Selecting from crystals that contain titanium by mean nearest-neighbour distance

Which of 13 crystals that contain titanium has a mean nearest-neighbour distance of 2.66 Å, within 0.04 Å? We calculate the mean nearest-neighbour distance for one candidate at a time, with rSCAN in GPAW. The mean atomic mass of every candidate is already known. The table lists it.

```
candidate,mean atomic mass (u)
TiMoN2 (P-3m1),43.0
TiO2 (fluorite),26.6
TiO2 (P6_222),26.6
Ti2WMoCN (Imm2),66.9
TiTaAlW (P4mm),109.9
TiWAs2 (Imm2),95.4
TiGa (P4/mmm),58.8
TiMo (Cmmm),71.9
TiGeO4 (F-43m),30.7
SrTiO3 (cubic perovskite),36.7
TiAlWMo (P4mm),88.7
NaTi2PC (P4mm),32.3
TiSnF6 (Fm-3m),35.1
```

For crystals that contain titanium, earlier results link the two properties: when the mean atomic mass is higher, the mean nearest-neighbour distance is mostly larger. We choose candidates with this in mind.

1. The search begins with SrTiO3, at a mean nearest-neighbour distance of 2.12 Å.
2. This is too low. So we pick a crystal with a higher mean atomic mass: TiMo, with 71.9 u. It gives 2.65 Å.

This crystal meets the target. No further calculation is needed.